# Tuning the mean nearest-neighbour distance of MgGeN2 (P3m1) through the thickness of a film with (11-20) faces

Which thickness of a film with (11-20) faces puts the mean nearest-neighbour distance of MgGeN2 (P3m1) at 1.8604 Å, allowing 0.0007 Å either way? Runs with PBEsol in the unnamed plane-wave code provide the answer. Runs were possible at a fixed set of values, namely 6.4, 9.6, 12.8 and 16 Å.

We start at 9.6 Å. The result is 1.8559 Å.
Too low, then. One point alone does not reveal the direction, so the next run is at 6.4 Å. It returns 1.8488 Å.
Wrong direction, then. The search switches to the other side, at 12.8 Å, which yields 1.8600 Å.
This meets the target closely enough, and the search ends.

The table below lists every run described above, in the order in which it was made.

| thickness (Å) | mean nearest-neighbour distance (Å) |
|---|---|
| 9.6 | 1.8559 |
| 6.4 | 1.8488 |
| 12.8 | 1.8600 |